The question considered is which biaxial strain in the (001) plane brings the density of Fe7Co6Ni (P2/m) to 8.270 g/cm³, with a tolerance of 0.006 g/cm³. It is answered by PET-OMat-S calculations in UPET. Calculations are available only at the following settings: -1, -0.5, 0, +0.5 and +1 %.

Starting at 0 %, the value obtained is 8.299 g/cm³. As stretching a crystal usually lowers its density, and the value obtained so far was too high, the search continued with +1 %. The result was 8.239 g/cm³. A linear estimate from the last two results places the target near +0.48 %. The closest setting, +0.5 %, gives 8.268 g/cm³. The search therefore ends, having required three runs in total.